We look for the biaxial strain in the (110) plane that brings the static permittivity of ZnO (rock salt) to 28.58. A deviation of 0.10 is allowed. The method is PBE, in VASP. Runs are possible only at -3, -2, -1 and 0 %.

The first run is at 0 %. It gives 30.33.
The first run sat at an end of the range. Its value was too high. So only the settings on one side are left. We try −1 % next and get 28.59.
This is within the tolerance of the target value. We stop here after two runs.